**Choice of thickness of a film with (110) faces for a target minimum direct gap in ZnTe (zinc blende)**

The thickness of a film with (110) faces at which the minimum direct gap of ZnTe (zinc blende) equals 3.60 eV, to within 0.06 eV, is found by calculations in GPAW with GLLB-SC. The geometries come from an earlier relaxation with r2SCAN. The calculations are restricted to the settings 4.4, 8.7, 13.1 and 17.5 Å.

First run: 13.1 Å, result 2.64 eV. This is too low. One run does not show which way to go, so a second run is made at 17.5 Å. It gives 2.46 eV. The value moved away from the target. Turning to the other side, to 8.7 Å, gives 2.97 eV. Since the last step fell short, 4.4 Å is tried next. The result is 3.58 eV. This meets the target 3.60 eV within the tolerance. The search ends, having taken four runs.